To find which of 9 crystals of space group I4_1md has a minimum direct gap of 3.278 eV within 0.080 eV, calculations with r2SCAN in GPAW were carried out candidate by candidate.

For each candidate, the formation energy is known from previous calculations and is shown in the table below.

<table>
<tr><th>candidate</th><th>formation energy (eV/atom)</th></tr>
<tr><td>ScTaO4</td><td>-3.4540</td></tr>
<tr><td>Al2TeS2</td><td>-1.0515</td></tr>
<tr><td>SnSiO4</td><td>-2.2136</td></tr>
<tr><td>SrPdTe</td><td>-1.2677</td></tr>
<tr><td>HfSiO4</td><td>-3.1018</td></tr>
<tr><td>TiSiO4</td><td>-2.9623</td></tr>
<tr><td>SiGeO4</td><td>-2.2874</td></tr>
<tr><td>Ga2TeS2</td><td>-0.7166</td></tr>
<tr><td>In2TeS2</td><td>-0.6635</td></tr>
</table>

In the search, use was made of the tendency, seen in earlier results for crystals of space group I4_1md, of a higher formation energy to go mostly with a smaller minimum direct gap.

The calculation for In2TeS2, taken first, gave 2.030 eV.

A crystal with a lower formation energy was needed after this low value, and SnSiO4, at -2.2136 eV/atom, was calculated, giving 3.316 eV.

The search was accordingly concluded, this crystal being the one that was looked for.